At which biaxial strain in its plane does the mean nearest-neighbour distance of AgBiPCl (single layer) reach 2.617 Å, within 0.001 Å? Calculations with LDA in SIESTA answer this. Calculations can be done at -1, 0, +1 and +2 % and at no other setting.

Starting at 0 %, the result is 2.610 Å. It is known that stretching a crystal usually moves its atoms apart. With the current value too low, the search continues at +1 %, which yields 2.617 Å. This is within the tolerance, and the search ends.